The biaxial strain in the (0001) plane is varied until the calculated in-plane stress of ZnCd2HgS4 (P3m1) comes within 0.20 GPa of -1.43 GPa. All runs use PET-OMAD-S in UPET 0.3.1. Calculations can be carried out only at the following settings: -1.6, -0.8, +0.8 and +1.6 %.

The initial run is made at -0.8 % and gives -0.76 GPa.

At this stage the result was too high. It is known that more stretching needs more tensile stress. Accordingly, the search moved to -1.6 %, where the calculated value was -1.53 GPa. As this is within the tolerance of the target value, no further runs were made. The search required two runs.